**The band gap of crystals of three elements: a screening**

This search goes through 11 crystals of three elements to find a band gap of 2.12 eV, within 0.30 eV. We calculate the band gap with r2SCAN-L in VASP for one crystal at a time. The crystal structures come from an earlier relaxation with HSE06. The following table shows the mean atomic mass, known in advance for every candidate.

| candidate | structure | mean atomic mass (u) |
|---|---|---|
| GaInP2 | P3m1 | 62 |
| LuSiO | R-3m | 73 |
| LiNbO3 | R3c | 30 |
| AlWO4 | C2/m | 46 |
| LiBF4 | Cmcm | 16 |
| AgBF4 | Cmcm | 32 |
| NaBF4 | Cmcm | 18 |
| Ge4Te3Se | Cm | 94 |
| ZnGeP2 | P-4m2 | 50 |
| HfTi3O8 | Immm | 38 |
| AlAgTe2 | I-42d | 98 |

To choose among the candidates, the search uses what earlier results show for crystals of three elements, namely that a higher mean atomic mass mostly comes with a smaller band gap.

A first calculation for GaInP2 yields 0.78 eV. This is too low, so the next candidate has a lower mean atomic mass: ZnGeP2, with 50 u. It gives 0.37 eV. With ZnGeP2, the result departs from the target despite the rule of thumb, so the mean atomic mass alone does not settle it. Since the value is too low, we choose AgBF4, with a lower mean atomic mass of 32 u. The calculation gives 3.39 eV. From a straight line through the last two results, the target corresponds to a mean atomic mass of about 40 u. Of the crystals left, HfTi3O8 (38 u) fits best and returns 2.13 eV. That matches the target of 2.12 eV, and the search stops after four runs.